# A search among crystals that contain iridium for a given Young's modulus

Among 12 crystals that contain iridium, a crystal is sought whose Young's modulus lies within 10.0 GPa of 253.7 GPa. The Young's modulus is obtained candidate by candidate from r2SCAN calculations in VASP.

For each candidate, the formation energy has been determined in earlier calculations. These values are as follows.

\begin{tabular}{lrr}
\hline
candidate & structure & formation energy (eV/atom) \\
\hline
IrO2 & rutile & -0.94 \\
HfMnIrGe & F-43m & -0.43 \\
NbIr3 & Cu3Au type & -0.69 \\
GaIr & CsCl type & -0.44 \\
IrSi & P2\_13 & -0.60 \\
Al4GaIr5 & P4/mmm & -0.94 \\
PtIrSi & half-Heusler & -0.74 \\
ZrMnIrGe & F-43m & -0.38 \\
IrGe & Pnma & -0.35 \\
TaIr3 & Cu3Au type & -0.75 \\
AlNiCuIr & Pmmm & -0.42 \\
HfTaIr6 & Fm-3m & -0.83 \\
\hline
\end{tabular}

For crystals that contain iridium, a higher formation energy has mostly been accompanied by a lower Young's modulus in earlier results. This relation is used to direct the search.

1. The search started from GaIr, for which the calculated Young's modulus is 164.0 GPa.
2. The result lies below the target. Accordingly, IrSi was selected, whose formation energy of -0.60 eV/atom is lower. Its calculation yielded 254.6 GPa.

This crystal is therefore the one sought, and the search is concluded after two runs.